Target: a Young's modulus of 74.31 GPa, within 8.00 GPa. Candidates: 10 crystals of space group R3m. Each is calculated in turn with GFN1-xTB, using tblite. Known volumes per atom of the candidates, from earlier calculations:

| candidate | volume per atom (Å³) |
|---|---|
| Al3GaSbAs3 | 23.2 |
| B4As2PN | 11.1 |
| Al4GaAs4P | 22.0 |
| AlB3P2N2 | 10.5 |
| Ge5Sn4Pb | 29.3 |
| Ga5In2As7 | 24.4 |
| Si4SnC5 | 11.7 |
| Al2In5As3P4 | 25.0 |
| Si3Ge2Sn5 | 27.9 |
| Si3Sn | 24.1 |

Earlier results for crystals of space group R3m show that those with a larger volume per atom mostly have a lower Young's modulus. This guides the choice. For Si3Ge2Sn5, the first candidate, the Young's modulus is 54.39 GPa. The result is below the target. A smaller volume per atom is needed, so Al2In5As3P4 (25.0 Å³) comes next and gives 54.44 GPa. Since the value is too low, the next candidate has a smaller volume per atom: Al3GaSbAs3, with 23.2 Å³. Result: 63.76 GPa. A linear estimate puts the target at a volume per atom of about 21.2 Å³. Al4GaAs4P, at 22.0 Å³, is the nearest remaining candidate and gives 78.79 GPa. That is the crystal we were looking for, found after four runs.